At which biaxial strain in the (0001) plane does the in-plane stress of Ga4TeSeS2 (P3m1) reach −2.0 GPa, within 0.2 GPa? Calculations with PBE+D3(BJ) in GPAW answer this. Runs are possible at -1.6, -0.8, +0.8 and +1.6 % and at no other setting.

A first run is made at +0.8 %, and it gives 0.9 GPa. It is known that more stretching needs more tensile stress. Since the value so far is too high, this points the search toward −0.8 %, and that setting gives −0.9 GPa.

A linear estimate based on the last two runs gives about −1.78 %. Running at the nearest setting, −1.6 %, yields −1.9 GPa. The search is therefore complete after three runs, with the result within the tolerance.